I looked for the strain along [110] under uniaxial stress at which SrNbO3 (cubic perovskite) has a maximum zone-centre phonon frequency without LO shift of 673.97 cm⁻¹, allowing 0.90 cm⁻¹ either way, using LDA in SIESTA 5.4.2. Only the settings -1.5, -1, -0.5 and 0 % can be run, and no values in between.

A first run at 0 % gave a value of 662.31 cm⁻¹. -1 % was tried next, because the first run, made at the end of the range of settings, gave a value that was too low and left candidates on one side only. It gave 674.14 cm⁻¹.

With this result the target is met within the tolerance, after two runs. Between the runs, exactly 673.97 cm⁻¹ would lie at about -0.986 %, by interpolation.